### Finding the biaxial strain in the (10-10) plane that sets the density of GaAlSb2 (P3m1)

The target is a density of 4.90 g/cm³ for GaAlSb2 (P3m1), with a tolerance of 0.01 g/cm³. The biaxial strain in the (10-10) plane is varied, and each setting is calculated with PBEsol in the unnamed plane-wave code. Only the values -1.5, -1, -0.5 and 0 % can be sampled in the calculations.

At -1 %, the first run gives 4.96 g/cm³. The value is too high at this point. We moved to 0 %, since stretching a crystal usually lowers its density. The new value is 4.90 g/cm³. This result lies close enough to the target of 4.90 g/cm³. The search stops after two runs.